Reaching a target band gap in KNbO3 (R3m) by varying the shear strain between [11-20] and [1-100]

The task is to find the shear strain between [11-20] and [1-100] that brings the band gap of KNbO3 (R3m) to 4.822 eV, within 0.006 eV. Each run is a DSH calculation in the unnamed code. Structure relaxation was done separately, with HSE06. Runs are available only at 0, +0.75, +1.5 and +2.25 %.

First run: at 0 %, the result is 4.939 eV. The search starts at the edge of the range of settings. That first value is already too high. So every remaining candidate lies on one side. Next comes +1.5 %. The result is 4.869 eV. A linear estimate from the last two runs points to about +2.51 %. The closest setting we can use is +2.25 %. The result there is 4.821 eV. That result is close enough to the target of 4.822 eV. The search stops here.